The question is which of 10 crystals that contain silicon reaches a minimum direct gap of 4.115 eV, with a tolerance of 0.200 eV. RPBE calculations in VASP 6.6.1 test one candidate at a time. The structures used here had earlier been relaxed with PBEsol.

The mean atomic mass of each candidate is already known:

| candidate | structure | mean atomic mass (u) |
|---|---|---|
| HfSiGeSnO8 | Imm2 | 44 |
| SiO2 | P3_221 | 20 |
| SiGe | Imm2 | 50 |
| TiSiN2O | Cc | 24 |
| Si5GeN8 | Pm | 23 |
| SiO2 | Pccn | 20 |
| SiC | P6_3mc | 20 |
| Si5Ge9 | R3m | 57 |
| Si2Sb2O7 | Fd-3m | 37 |
| WSiO5 | Pm | 42 |

The choice rests on earlier results for crystals that contain silicon, in which a higher mean atomic mass mostly comes with a smaller minimum direct gap.

1. The search starts with SiGe, which gives 0.400 eV.
2. The result is too low. Next is TiSiN2O, whose mean atomic mass is lower at 24 u, and it gives 2.571 eV.
3. Since the value is too low, SiO2 (Pccn) follows, with its lower mean atomic mass of 20 u. The result is 5.856 eV.
4. Linear estimate from the last two results: a mean atomic mass of about 22 u. The closest remaining candidate is Si5GeN8, at 23 u, giving 4.226 eV.

This crystal is the one that was looked for, so the search ends here.